For NaLiMg2F6 (Amm2), the pressure yielding a band gap of 7.3 eV to within 0.1 eV is sought. PBEsol calculations with Quantum ESPRESSO are used for this purpose. The accessible settings were limited to 0, 2.5, 5 and 10 GPa, and no intermediate values were considered.

The first run, at 0 GPa, gives 6.9 eV.

The value from the first run at an extreme setting was found to be too low, which left settings on one side only. 5 GPa was taken next and gave 7.3 eV.

With this value, the target of 7.3 eV is reached within the tolerance after two runs, and the search was stopped.